Choosing the biaxial strain in the (001) plane at which TiPtSi (half-Heusler) attains a required volume per atom

This section looks for the biaxial strain in the (001) plane at which the volume per atom of TiPtSi (half-Heusler) comes to 17.05 Å³ (to within 0.01 Å³). The calculations use SevenNet-0 in SevenNet. The choice of settings is limited to -2.4, -1.6, -0.8 and 0 %, and no further values can be calculated.

Starting at 0 %, we obtain 17.15 Å³. So far the result is too high. Given that stretching a crystal usually gives it more volume, the setting on the side indicated is -0.8 %, and it yields 17.09 Å³. From the last two runs, a linear estimate places the target near -1.33 %. The run at -1.6 %, the nearest available, yields 17.05 Å³. Since this is close enough to 17.05 Å³, the search ends at this point.